Search over biaxial strain in the (001) plane for a chosen in-plane stress of Sc2Nb2CuAu (Cm)

At which biaxial strain in the (001) plane does the in-plane stress of Sc2Nb2CuAu (Cm) come to 1.3 GPa, within 0.1 GPa? This was answered with PET-OMAD-S calculations in UPET 0.3.1. Runs were possible only at -1.5, -0.75, +0.75 and +1.5 %.

The first run, at -0.75 %, gave -0.7 GPa. The value so far was too low. Since more stretching needs more tensile stress, the next run used +1.5 %, which gave 1.3 GPa. That met the target of 1.3 GPa within the tolerance, which closed the search.